Our task is to find, among 12 crystals that contain sulfur, a crystal whose maximum zone-centre phonon frequency without LO shift equals 347.07 cm⁻¹ within 10.00 cm⁻¹. Calculations with CHGNet 0.3.0 in the chgnet package are carried out for one candidate at a time. For each candidate, the mean nearest-neighbour distance has already been calculated. The table gives these values.

| candidate | mean nearest-neighbour distance (Å) |
|---|---|
| Cr2S3O3 (Cmmm) | 2.005 |
| Ga2S3 (R-3c) | 2.313 |
| CeSO (half-Heusler) | 2.646 |
| BaHfSO2 (P4/mmm) | 2.387 |
| Sn3Se2S (P-3m1) | 2.977 |
| Cd2TeS (P4/mmm) | 2.910 |
| ZnHgSeS (R3m) | 2.461 |
| NbS (NiAs type) | 2.554 |
| TiS2 (rutile) | 2.415 |
| BaSnSO2 (P4/mmm) | 2.394 |
| MgS (P6_3mc) | 2.464 |
| CrSO6 (P4/mmm) | 1.679 |

The choice is guided by a tendency seen in earlier results for crystals that contain sulfur: a larger mean nearest-neighbour distance mostly goes with a lower maximum zone-centre phonon frequency without LO shift.

Starting with Cd2TeS, we obtain 97.52 cm⁻¹.

As the result is too low, we proceed to NbS, whose mean nearest-neighbour distance of 2.554 Å is smaller. The calculation gives 260.87 cm⁻¹.

From a linear estimate based on the last two results, the target should lie at a mean nearest-neighbour distance of about 2.366 Å. The nearest candidate left is BaHfSO2 (2.387 Å), which gives 341.02 cm⁻¹.

This crystal is therefore the one sought, and the search ends here.